Which of the 9 crystals of two elements reaches an effective hole mass of 0.35 mₑ, within 0.08 mₑ? We answer this by calculating candidates one at a time with PBE in the unnamed code.

The table below lists the minimum direct gap of each candidate, taken from earlier calculations.

```
candidate         minimum direct gap (eV)
MgO (rock salt)                      4.46
CdTe (wurtzite)                      0.62
Rh2O3 (R-3c)                         0.83
PbCl2 (rutile)                       3.23
CsAu (CsCl type)                     1.78
SrF2 (Pnma)                          7.00
ZnTe (wurtzite)                      1.10
BN (wurtzite)                        8.24
MgO (wurtzite)                       3.41
```

Earlier results for crystals of two elements show that those with a larger minimum direct gap mostly have a larger effective hole mass. We use this to guide the choice of candidates. The first candidate is PbCl2, and its effective hole mass comes out as 1.35 mₑ. The target lies lower, so we went to a crystal with a smaller minimum direct gap: CdTe, at 0.62 eV, which gives 0.17 mₑ. The last two results define a straight line that reaches the target at a minimum direct gap of about 1.02 eV. Among those left, ZnTe is closest (1.10 eV), and its result is 0.21 mₑ. Too low. We therefore moved to a larger minimum direct gap and took CsAu, with 1.78 eV. It yields 0.23 mₑ. The search has ended without a match. Taken together, the results so far and the rule that guided the search place the wanted crystal at minimum direct gap between 1.78 eV and 3.23 eV, but none of the untried candidates falls in that range. The nearest result came from CsAu, at 0.23 mₑ.